This section finds, by PET-OMat-S calculations in UPET 0.3.1, the biaxial strain in the (0001) plane at which the volume per atom of GaInAsP (R3m) comes within 0.1 Å³ of 26.0 Å³. Calculations are available only at -2, -1, 0, +1 and +2 %.

An initial calculation at 0 % gives 25.1 Å³. It is known that stretching a crystal usually gives it more volume. As the value so far is too low, the search continued with +1 %. The result was 25.5 Å³. The straight line through the previous two results meets the target at roughly +2.3 %, so the next run is at +2 %, the closest setting available. It gives 25.9 Å³. This satisfies the tolerance for the target value 26.0 Å³, and the search ends after three runs.